For Zr4ZnGeC2 (P-6m2), the aim is a volume per atom of 17.099 Å³ within 0.010 Å³, reached by varying the strain along [11-20] under uniaxial stress. The runs use SevenNet-0 in SevenNet. Calculations are available only at the settings -2.4, -1.2, 0, +1.2 and +2.4 %.

The opening run is made at -1.2 % and gives 17.044 Å³.

The value obtained so far is too low. Since stretching a crystal usually gives it more volume, the next run uses 0 %, which gives 17.101 Å³.

This value lies within the tolerance of the target, so the search stops here.